Finding the biaxial strain in the (0001) plane that gives MoSe2 (P6_3/mmc) the wanted band gap

For MoSe2 (P6_3/mmc), the task is to tune the biaxial strain in the (0001) plane until the band gap is 1.06 eV to within 0.01 eV. The calculations were done with G0W0@PBE in VASP. For the geometries, I used structures that had already been relaxed with PBE+D3(BJ), a different method. Keep in mind that runs are only possible at -1.5, -0.75, 0, +0.75 and +1.5 %, so the answer has to be one of those settings.

The first run, at 0 %, gives 1.01 eV.

That falls short of the target. To find the direction, the second run is at +0.75 %, giving 0.99 eV.

From the last two runs, a linear estimate gives about -1.88 %. The next run is at -1.5 %, the closest setting available, and it gives 1.06 eV.

That sits within the tolerance of the target, so no further runs are needed. Total: three runs.